# Looking through crystals of three elements for the right elastic constant C11

Here is how I searched 17 crystals of three elements for an elastic constant C11 of 338 GPa, to within 10 GPa. Each candidate was calculated separately with PBEsol in VASP. The table below lists the volume per atom of each candidate, which I took from earlier calculations.

| candidate | structure | volume per atom (Å³) |
|---|---|---|
| BaSrF4 | R-3m | 17.6 |
| NbInPt | half-Heusler | 19.8 |
| Sc3SnN | Pm-3m | 17.1 |
| TiSi3C4 | P-4m2 | 11.0 |
| HfIn3N4 | Pm-3m | 12.6 |
| CuAg2Sn | Heusler | 17.0 |
| YAu2Sn | Heusler | 20.8 |
| ScPdSi | P-62m | 16.0 |
| Mn3InC | Pm-3m | 11.5 |
| Li2AgSn | Heusler | 16.5 |
| Mg2AsH | P4/mmm | 16.1 |
| NbWSi4 | P4/mmm | 13.9 |
| In2BiSb | P-4m2 | 36.3 |
| Mg2PCl | P-6m2 | 22.4 |
| HfSnO3 | cubic perovskite | 13.7 |
| LiGa2Ni | Heusler | 12.4 |
| ScGaO3 | R3c | 10.6 |

For crystals of three elements, previous results suggest that a larger volume per atom tends to mean a lower elastic constant C11, and I picked candidates accordingly.

The first candidate was Mg2AsH. Its elastic constant C11 is 118 GPa. Too low. Next I took ScGaO3, whose volume per atom is smaller (10.6 Å³), and got 328 GPa. So this is the crystal I was looking for, and I stopped after two runs.